The density of states near the Fermi level of ReMoTe2S2 (single layer) as a function of strain along a shortest lattice vector under uniaxial stress: work so far

For ReMoTe2S2 (single layer), the task is to tune the strain along a shortest lattice vector under uniaxial stress until the density of states near the Fermi level is 0.58 states/eV per atom, within 0.01 states/eV per atom. Each setting is calculated with PBE in GPAW. We did not relax the structures with the same method. They had been relaxed with PBEsol before these calculations. The setup allows runs at -2.4, -1.2, 0, +1.2 and +2.4 % only, and nothing in between.

At 0 %, the starting point, the result is 0.49 states/eV per atom.

The result falls short of the target, but one run alone cannot show which way to move. We therefore ran -2.4 %, which gives 0.42 states/eV per atom.

Taking a straight line through the last two runs, we expect the target near +3.1 %. The run at +2.4 %, the nearest setting available, gives 0.58 states/eV per atom.

This lies close enough to the target value of 0.58 states/eV per atom, so no further runs are needed.